Which of the crystals of space group Pmm2 that contain oxygen meets a target band gap

This search looks for a band gap of 2.102 eV, within 0.100 eV, among 13 crystals of space group Pmm2 that contain oxygen, calculating one candidate at a time with PBEsol in Quantum ESPRESSO 7.5. For each candidate, the formation energy from earlier calculations is as follows:

| candidate | formation energy (eV/atom) |
|---|---|
| ZrHfPb2O6 | −2.5803 |
| CaZnSO | −1.5666 |
| W3MoO12 | −2.1300 |
| LiInPb2O6 | −1.0300 |
| SrCaZrTiO6 | −3.2736 |
| Ba4ZrTi2SnO12 | −3.0449 |
| BaHf2PbO6 | −3.0262 |
| BaSrZr2O6 | −3.3516 |
| Mg3ZnO4 | −2.3958 |
| SrTiSeO2 | −2.4261 |
| CsGaSeO | −1.0902 |
| KNaHf4Bi2O12 | −2.7201 |
| ZrHfSi2O8 | −2.7374 |

Earlier results for crystals of space group Pmm2 that contain oxygen show that a higher formation energy mostly goes with a smaller band gap. This guides the choice. The first candidate is SrTiSeO2, with a band gap of 1.187 eV. Since the result lies below the target, BaHf2PbO6 comes next, with a lower formation energy of −3.0262 eV/atom. Its value is 3.525 eV. The last two results, joined by a straight line, place the target at a formation energy of about −2.6610 eV/atom. KNaHf4Bi2O12, at −2.7201 eV/atom, is nearest and gives 3.411 eV. A higher formation energy should lower the result, so ZrHfPb2O6 (−2.5803 eV/atom) follows and gives 2.156 eV. With this result, the crystal sought is found after four runs.